Which biaxial strain in the (0001) plane gives ZrMoN2 (P-6m2) a density of 8.047 g/cm³, within 0.020 g/cm³? We find out by calculation with PBEsol in GPAW. Only the settings -1.5, -0.75, 0, +0.75 and +1.5 % are open to us.

The first run, at 0 %, gives 8.235 g/cm³.

At this point the value is too high. A known fact helps here: stretching a crystal usually lowers its density. It points the search toward +1.5 %. The value for +1.5 % is 8.060 g/cm³. The target was 8.047 g/cm³. This result lies within the tolerance, so we stop after two runs.